# A target surface energy among films that contain molybdenum

The task is to find a crystal with a surface energy of 0.90 J/m², within 0.10 J/m², among 11 films that contain molybdenum. Each candidate is calculated separately with r2SCAN+rVV10 in the unnamed plane-wave code. Earlier calculations give the mean nearest-neighbour distance of every candidate. These values are collected in the following table.

```
candidate        crystal structure    film  mean nearest-neighbour distance (Å)
TaWMo(100)                    I4mm   7.9 Å                               2.6300
InMoO4(010)                   Cmmm   6.8 Å                               1.9847
Ta3WMo2(110)                P4/mmm   4.5 Å                               2.6585
Ti3Al2Mo(10-10)              P-3m1  11.6 Å                               2.6682
ZnMoO4(001)                   P2/c   9.7 Å                               1.8136
MoGeO2(11-20)                 R-3m   8.4 Å                               2.0450
NbWMo2(010)                   Cmm2   9.1 Å                               2.6926
MoPbO4(001)                 I4_1/a   6.0 Å                               1.8856
BaMoO4(001)                 I4_1/a   9.5 Å                               1.9252
ZnMoN2(11-20)             P6_3/mmc   4.3 Å                               1.8860
WMoN2(11-20)                  P3m1   5.8 Å                               1.9595
```

In earlier results for films that contain molybdenum, the mean nearest-neighbour distance and the surface energy mostly rise together, so a larger mean nearest-neighbour distance points to a higher surface energy. This rule informs the choice.

For BaMoO4(001), the first candidate, the calculation yields 0.56 J/m².

The result falls short of the target. We therefore turn to MoGeO2(11-20), whose mean nearest-neighbour distance of 2.0450 Å is larger. Its value is 1.33 J/m².

Through the two latest results we draw a straight line, which meets the target near a mean nearest-neighbour distance of 1.9781 Å. We take InMoO4(010), with 1.9847 Å, and obtain 0.93 J/m².

This value is close enough to the target of 0.90 J/m². The search among the crystals ends here.